## Looking among crystals that contain nitrogen for a given density

We want to find, among 9 crystals that contain nitrogen, a crystal whose density is 6.17 g/cm³, allowing 0.20 g/cm³. The density is calculated for one candidate after another with r2SCAN+rVV10 in VASP 6.6.1. The following table shows the mean atomic mass, which is known for every candidate.

| candidate | structure | mean atomic mass (u) |
|---|---|---|
| GaBN2 | Amm2 | 27.14 |
| Ge2N2O | Imm2 | 37.85 |
| Ga2In2SbN3 | P3m1 | 66.61 |
| ZrNCl | R-3m | 46.89 |
| WN | wurtzite | 98.92 |
| ScBN2 | Aem2 | 20.95 |
| AuN2 | Fmmm | 74.99 |
| H2C9S2I2N2 | P-1 | 26.83 |
| B4PN3 | Imm2 | 14.53 |

Among crystals that contain nitrogen, a higher mean atomic mass has mostly gone with a higher density in earlier results. We use this to decide which candidate to try.

For WN, the first candidate, the density is 14.13 g/cm³. That is too high, so we turn to a crystal with a lower mean atomic mass: H2C9S2I2N2, whose mean atomic mass is 26.83 u. It gives 2.85 g/cm³. The straight line through the two most recent results meets the target at a mean atomic mass near 48.05 u. So ZrNCl is next, at 46.89 u, and it gives 4.51 g/cm³. Treating the last two results as lying on a straight line, we expect the target near a mean atomic mass of 66.95 u. We take Ga2In2SbN3, whose mean atomic mass of 66.61 u is closest, and get 6.51 g/cm³. The search closes here without finding the crystal. From what we have computed, and from the rule that steered us, its mean atomic mass ought to lie between 46.89 u and 66.61 u. There is, however, no remaining candidate in that range. Of everything tried, Ga2In2SbN3 came closest, with 6.51 g/cm³.